The goal is a band gap of 1.3 eV, with a tolerance of 0.1 eV. We go through 11 crystals that contain zinc one at a time and calculate the band gap with HSE06 in VASP 6.6.1. The crystal structures come from a prior relaxation with PBE. Below, each candidate appears with its known mean atomic mass.

| candidate | structure | mean atomic mass (u) |
|---|---|---|
| MgZnS2 | P-4m2 | 38.45 |
| Zn2TeSe | Pmn2_1 | 84.33 |
| RbKZn2F6 | Fm-3m | 36.93 |
| La2ZnNiO6 | R-3 | 49.79 |
| ZnCdGeSnO6 | R3 | 46.51 |
| Zn3TeSeS | P3m1 | 72.46 |
| Zn2CdS3 | I-4m2 | 56.56 |
| ZnCdHg8S10 | C222 | 105.16 |
| Zn6AlGa3O12 | Pm | 37.29 |
| ZnSe | zinc blende | 72.18 |
| VZn4AlO8 | P2/m | 33.39 |

The choice follows a trend in earlier results for crystals that contain zinc: where the mean atomic mass is higher, the band gap is mostly smaller.

A calculation on ZnCdGeSnO6 opens the search and returns 3.1 eV.

Too high, so we turn to Zn3TeSeS, whose mean atomic mass of 72.46 u is higher. It gives 1.3 eV.

This crystal is the one the search looks for, so the search ends here.